A crystal with the target density among crystals that contain scandium

Which of 15 crystals that contain scandium has a density of 4.56 g/cm³, within 0.10 g/cm³? To answer this, I calculated the density of one candidate after another with SevenNet-0 in SevenNet 0.13.0.

The table below gives the known mean atomic mass for every candidate.

```
candidate           mean atomic mass (u)
SrSc2HfO6 (P4/mmm)                    45
ScNbFe4 (F-43m)                       60
ScZn2Ge (P4/mmm)                      62
ScBi3Se2O4 (Amm2)                     89
Sc7GaN8 (Pmm2)                        31
Sc6InN7 (C2/m)                        34
ScGaIn2N4 (Cm)                        50
ScGaN2 (P4/mmm)                       36
Sc2Ni2Sn (P4/mbm)                     65
ScGaAu2Se4 (P-3m1)                   103
Ca2ScTaO6 (P4/mmm)                    40
ScNi2Sb (Heusler)                     71
Sc2In4O9 (Cm)                         46
Ba2ScTaO6 (Amm2)                      60
Sc2TaNbO8 (Pmma)                      41
```

In earlier results for crystals that contain scandium, the ones whose mean atomic mass is higher mostly have a density that is higher. This trend, which I apply only within crystals that contain scandium, guided the choice. Starting with Sc2In4O9, I obtain 6.21 g/cm³. Since the result exceeds the target, the next candidate has a lower mean atomic mass. I took Sc7GaN8 (31 u) and obtained 3.59 g/cm³. Linearly, the last two results suggest a mean atomic mass of roughly 37 u. The nearest remaining candidate, ScGaN2 (36 u), gives 5.50 g/cm³. Drawing a straight line through the two most recent results gives a mean atomic mass of roughly 34 u. I therefore calculated Sc6InN7 (34 u), the nearest candidate left, and obtained 4.92 g/cm³. Based on the results so far and the rule that guided the search, the crystal I was looking for should have a mean atomic mass between 31 u and 34 u. None of the candidates I had not yet tried falls in that range, so I ended the search after four runs. The closest result was that of Sc6InN7, with 4.92 g/cm³.